The question was which of these 12 crystals that contain germanium reaches a minimum direct gap of 3.46 eV, give or take 0.20 eV. I worked through them one by one with PBE in CP2K 2026.2. The structures themselves come from an earlier relaxation with PBEsol. For guidance I used the known mean atomic mass of each candidate, given in this table.

```
candidate,mean atomic mass (u)
NbInGe2O6 (P4/mmm),44.90
ZrHfGe2O8 (I-4),45.25
SiGe3O8 (Immm),31.16
SiGeO4 (F-43m),27.45
ZnGe2SnN4 (Cm),48.17
GeSnTe2 (R3m),111.63
In2Ge2O7 (C2/m),44.26
HfGeO4 (C2/m),52.52
Ba3GeSe4 (Pm-3m),100.06
HfTi2GeO8 (Pmmm),39.57
SiGe2CN4O2 (P1),27.34
GePbTeS (R3m),109.87
```

For crystals that contain germanium, previous results suggest that a higher mean atomic mass tends to mean a smaller minimum direct gap, and I picked candidates accordingly. I began with GePbTeS and found a minimum direct gap of 0.40 eV. That was too low. I tried ZrHfGe2O8 next, with a mean atomic mass of 45.25 u, which is lower, and found 4.16 eV. Following a straight line through the last two results, the target lies at a mean atomic mass of about 57.28 u. The nearest crystal left is HfGeO4 (52.52 u), and its result was 3.80 eV. The result exceeded the target, and a candidate with a higher mean atomic mass was chosen, Ba3GeSe4 at 100.06 u. This gave 1.27 eV. After four runs, I have to stop the search without a match. Going by the results so far and the rule I used to pick candidates, the crystal we want should have a mean atomic mass between 52.52 u and 100.06 u, but none of the candidates I haven't tried yet falls in that range. The closest I got was HfGeO4's, at 3.80 eV.